To find a crystal among 14 crystals of space group P3m1 that contain tin whose lattice parameter a equals 4.02 Å within 0.03 Å, we calculated the lattice parameter a candidate by candidate using WC in SIESTA 5.4.2.

The table below gives the known mean atomic mass for every candidate.

| candidate | mean atomic mass (u) |
|---|---|
| GeSn | 95.7 |
| InCu7Ag2Sn2 | 84.4 |
| Sn2SeS | 87.1 |
| InNiAuSn | 122.3 |
| Si3Sn | 50.7 |
| Cu7Ag2Sn2Sb | 85.0 |
| NiCuSn | 80.3 |
| ZnSnTeSe | 97.7 |
| Ge2Sn5C3 | 77.5 |
| Si6GeSn | 45.0 |
| MgSnN2 | 42.8 |
| Ge5Sn | 80.3 |
| Si2GeSn | 61.9 |
| Si2SnPb | 95.5 |

The choice of candidates was guided by earlier results for crystals of space group P3m1 that contain tin, in which a higher mean atomic mass mostly goes together with a larger lattice parameter a.

1. The first candidate, InNiAuSn, gives a lattice parameter a of 4.13 Å.
2. This is above the target, so we turned to a crystal with a lower mean atomic mass, namely ZnSnTeSe (97.7 u), which gives 4.30 Å.
3. Contrary to the rule of thumb, the result for ZnSnTeSe moved away from the target, indicating that the mean atomic mass is not the sole factor, and the search continued with the remaining candidates. As the value lies above the target, the search continued with Ge2Sn5C3, which has a lower mean atomic mass of 77.5 u and gives 3.57 Å.
4. A straight line through the last two results puts the target at a mean atomic mass of about 90.0 u. Of the candidates left, Sn2SeS comes nearest, with 87.1 u. It gives 4.03 Å.

With agreement within the tolerance, this crystal is the one sought, found after four runs.